At which biaxial strain in its plane does the work function of NiTe (single layer) reach 4.530 eV, within 0.002 eV? This is determined by calculations with r2SCAN in GPAW 26.7.0. Calculations can be carried out at 0, +1.2, +2.4 and +3.6 % and at no other settings.

Run 1, at 0 %: 4.624 eV. The first run was made at an end of the available range and gave a value that was too high, so only settings on one side remain. +2.4 % was run next and gave 4.536 eV. Right direction, too short a step. A run further on, at +3.6 %, gives 4.530 eV. This meets the target of 4.530 eV within the tolerance. No further runs were made.

The table below lists each run described above, in the sequence in which it was made.

| strain (%) | work function (eV) |
|---|---|
| 0 | 4.624 |
| 2.4 | 4.536 |
| 3.6 | 4.530 |